Which of 10 crystals that contain lutetium has a band gap of 6.04 eV within 0.09 eV is determined by r2SCANh calculations in VASP, one candidate at a time. All structures had been relaxed with PBE before these calculations.

The table lists the known mean atomic mass of every candidate.

```
candidate,structure,mean atomic mass (u)
La2LuScO6,Pm,59
LuYO3,R32,62
LuScO3,R32,54
La2LuAlO6,Pm,58
LuScSi2O7,C2,35
LuGaO3,R32,59
La2LuYO6,Pm,64
LuYAl2O6,P-3m1,41
NaLuBiI,P4/mmm,133
LuInO3,R32,68
```

Among crystals that contain lutetium, a higher mean atomic mass has mostly gone with a smaller band gap in earlier results. The search uses this as a guide.

LuInO3 comes first and gives 3.67 eV.

To raise the result, LuScSi2O7 is chosen for its lower mean atomic mass of 35 u. It gives 6.27 eV.

A straight line through the last two results puts the target at a mean atomic mass of about 38 u. Of those left, LuYAl2O6 comes nearest (41 u) and gives 5.00 eV.

Of the values computed in three runs, the one for LuScSi2O7 (6.27 eV) came closest. By those results and the search rule, the wanted crystal should have a mean atomic mass between 35 u and 41 u. No untried candidate falls there, so the search ends without a result.